# Identifying, among crystals that contain molybdenum, a crystal with a given formation energy

The question is which of 13 crystals that contain molybdenum has a formation energy of -1.16 eV/atom, within 0.09 eV/atom. The formation energy is calculated with PBE in GPAW, one candidate at a time. The candidates and their mean nearest-neighbour distance, as known from earlier calculations, are set out below.

```
candidate   structure  mean nearest-neighbour distance (Å)
WMoO6          P2_1/m                                1.812
MoSn2          I4/mmm                                2.911
WMoSi4         P4/mmm                                2.611
W3MoSi8          P2/m                                2.611
Hf2NbMoC4        Cmm2                                2.236
Co6WMo          P-6m2                                2.502
MoPb2          I4/mmm                                3.018
TaWMoP3          P3m1                                2.480
Ni2Mo          I4/mmm                                2.525
CaLaTlMoO6      F-43m                                2.159
NbMoN2          P-3m1                                2.198
ScTaMo4         F-43m                                2.803
Mg2MoN2F        P-6m2                                2.015
```

For crystals that contain molybdenum, earlier calculations indicate that the formation energy is mostly higher where the mean nearest-neighbour distance is larger. The search made use of this. Starting with NbMoN2, the calculation gives a formation energy of -0.73 eV/atom. The value being too high, the search turns to Mg2MoN2F, which has a smaller mean nearest-neighbour distance (2.015 Å). Its calculated value is -1.11 eV/atom. Its result meets the target of -1.16 eV/atom within the tolerance, which identifies it as the crystal sought.